Here we search 11 cadmium-doped crystals that contain nitrogen for one with a change in volume per atom of 5.387 %, accepting a deviation of 0.090 %. The calculations, made one candidate at a time, use r2SCAN in the unnamed plane-wave code.

We start from earlier calculations, which provide the distance to the site's neighbours of each candidate. The following table summarizes them.

```
candidate   crystal structure                      defect  mean distance to neighbours (Å)
Al2GaN3                  P3m1  Cd-doped, cell of 48 atoms                            2.153
GaAlN2                     Cm  Cd-doped, cell of 36 atoms                            2.174
AlN                  wurtzite  Cd-doped, cell of 72 atoms                            2.160
Si3N4                    P31c  Cd-doped, cell of 28 atoms                            2.090
ScN               zinc blende  Cd-doped, cell of 32 atoms                            2.266
AlIn3N4                 P-43m  Cd-doped, cell of 32 atoms                            2.243
Y3In2N5                  R-3m  Cd-doped, cell of 30 atoms                            2.456
NbN                   WC type  Cd-doped, cell of 36 atoms                            2.376
AlGa2In3N6               P3m1  Cd-doped, cell of 36 atoms                            2.242
ZrTiInN                 P-6m2  Cd-doped, cell of 32 atoms                            3.086
Sc2GaN3                Cmc2_1  Cd-doped, cell of 36 atoms                            2.328
```

Within cadmium-doped crystals that contain nitrogen, earlier results show that the change in volume per atom is mostly smaller when the distance to the site's neighbours is larger. This observation guides the choice that follows. A first calculation is made for Cd-doped AlN. The result is 1.327 %. This is too low, so we next choose a crystal with a smaller distance to the site's neighbours: Cd-doped Si3N4, whose distance to the site's neighbours is 2.090 Å. It gives 5.351 %. This crystal meets the target within the tolerance, which concludes the search.